# Selecting from titanium vacancies by defect formation energy

Calculations with PBE in the unnamed code, done for one candidate at a time, are used to find which of 9 titanium vacancies has a defect formation energy of 5.32 eV, within 0.40 eV. Listed below is the outward shift of the neighbours for each candidate, as found in earlier calculations.

| candidate | crystal structure | defect | mean outward shift of neighbours (Å) |
|---|---|---|---|
| Ti3WO8 | Cmmm | Ti vacancy (site 1 of 2), cell of 23 atoms | 0.17 |
| Ti6CN5 | Cmmm | Ti vacancy (site 4 of 4), cell of 23 atoms | 0.06 |
| TiSi2C3 | I-4m2 | Ti vacancy, cell of 53 atoms | 0.13 |
| Ti3TaSi4 | Pmmm | Ti vacancy (site 1 of 3), cell of 31 atoms | -0.09 |
| Ba2SrTi3O9 | P4mm | Ti vacancy (site 1 of 3), cell of 29 atoms | 0.12 |
| Ba2ZrTiO6 | Fm-3m | Ti vacancy, cell of 39 atoms | 0.13 |
| Ti2AlC | P6_3/mmc | Ti vacancy, cell of 31 atoms | 0.08 |
| Ti4Mo4C5 | Cm | Ti vacancy (site 1 of 3), cell of 25 atoms | -0.03 |
| Ba2TiPbO6 | P4mm | Ti vacancy, cell of 39 atoms | 0.15 |

Earlier results for titanium vacancies show that those with a larger outward shift of the neighbours mostly also have a higher defect formation energy. This guides the choice of candidates. The first candidate is the Ti vacancy in Ba2SrTi3O9, with a defect formation energy of 14.32 eV. This is too high, so a crystal with a smaller outward shift of the neighbours comes next: the Ti vacancy in Ti4Mo4C5, whose outward shift of the neighbours is -0.03 Å. It gives 4.60 eV. Since the result is too low, the next candidate has a larger outward shift of the neighbours. The Ti vacancy in Ti6CN5, with 0.06 Å, gives 4.47 eV. With the Ti vacancy in Ti6CN5, the result moved away from the target, so factors other than the outward shift of the neighbours play a part. The search goes on. With the value below the target, the Ti vacancy in Ti2AlC is tried next for its larger outward shift of the neighbours of 0.08 Å. The result is 5.57 eV. This is the crystal that was looked for, and the search ends here.